For Mg3TeSeS (P3m1), the thickness of a film with (11-20) faces was sought at which the minimum direct gap equalled 3.16 eV to within 0.02 eV. The minimum direct gap was calculated with HSE06@PBE using GPAW 26.7.0. Structural relaxation had been carried out separately, with PBEsol, prior to these calculations. Only the settings 4.2, 6.4, 8.5 and 10.6 Å were accessible to the calculations.

At 8.5 Å, the initial calculation yielded 3.12 eV. Being too low, the result called for a second run, since one run alone did not indicate the direction. At 10.6 Å, the value was 2.94 eV. The last step had gone in the wrong direction, so the next run was made on the other side, at 6.4 Å. It gave 3.17 eV. This value satisfied the tolerance set for the target, and the search finished after three runs in total.